At which biaxial strain in the (0001) plane does the Fermi velocity of IrMo (R-3m) reach 5.763 ×10⁵ m/s, within 0.020 ×10⁵ m/s? We answer this with calculations using PBE+SOC in FLEUR. The crystal structures were relaxed beforehand with PBEsol. The calculations can be done only at 0, +1.5, +3 and +4.5 %.

The first setting tried is 0 %. It yields 5.981 ×10⁵ m/s. The first run sits at one end of the available settings. Its value is too high. Settings on one side remain to be tried. Next comes +3 %, with a result of 5.771 ×10⁵ m/s. This result matches 5.763 ×10⁵ m/s within the tolerance. So the search is complete.